# Screening of crystals that contain chlorine by band gap

Which of 15 crystals that contain chlorine has a band gap of 3.88 eV, within 0.20 eV? The band gap is calculated with LDA in the unnamed plane-wave code, one candidate at a time.

Each candidate's mean atomic mass is known beforehand and is given here.

\begin{tabular}{lrr}
\hline
candidate & structure & mean atomic mass (u) \\
\hline
MgCl2 & R-3m & 32 \\
LiCl & CsCl type & 21 \\
RbCl & P4/mmm & 60 \\
TlCl & CsCl type & 120 \\
AgCl & rock salt & 72 \\
PdCl2 & Pnnm & 59 \\
SnClF & Pnma & 58 \\
AlOCl & Pmmn & 26 \\
CsPbCl3 & R-3m & 89 \\
K2PtCl6 & Fm-3m & 54 \\
HCl & Imm2 & 18 \\
ZnCl2 & I-42d & 45 \\
ZrCl2 & R3m & 54 \\
CaCl2 & P4\_2/mnm & 37 \\
HC2Cl5 & Pnma & 25 \\
\hline
\end{tabular}

The choice is guided by earlier results for crystals that contain chlorine, in which a higher mean atomic mass mostly coincides with a smaller band gap. Starting with TlCl, the result is 1.57 eV. Below the target, the search moves to a lower mean atomic mass and takes CsPbCl3 (89 u). This gives 0.35 eV. CsPbCl3 does not follow the expected trend: its result moved away from the target. Other factors besides the mean atomic mass matter, and further candidates are calculated. Being below the target, this calls for a lower mean atomic mass. ZnCl2, at 45 u, gives 3.83 eV. This result lies within the tolerance, so this crystal is the one looked for.